At which strain along [11-20] under uniaxial stress does the transverse strain of Ti (hcp) reach 0.328 %, within 0.030 %? Calculations with r2SCAN+rVV10 in VASP answer this. Only the values -1, -0.5, +0.5 and +1 % can be sampled in the calculations.

We start at +1 %. The result is -0.281 %. The value is too low at this point. We moved to +0.5 %, since a crystal that is stretched in one direction usually shrinks across it. The new value is -0.146 %. From a straight line through the last two points, the target lies at about -1.26 %. The run at -1 % gives 0.318 %. This is within the tolerance of the target. The search ends here.